Finding the shear strain between [001] and [110] at which SrTiO3 (cubic perovskite) reaches a given mean nearest-neighbour distance

Using r2SCAN in VASP, we search for the shear strain between [001] and [110] at which the mean nearest-neighbour distance of SrTiO3 (cubic perovskite) lies within 0.001 Å of 2.113 Å. Runs are available only at 0, +1.5, +3 and +4.5 %, and no intermediate settings may be used.

At +4.5 %, the starting point, the result is 2.110 Å.
The value from the first run, made at an extreme setting, is too low. Because no setting lies further out on that side, the search must turn toward the others, and the next run, with +3 %, gives 2.113 Å.
The result is within the tolerance of the target, so we stop here, having made two runs.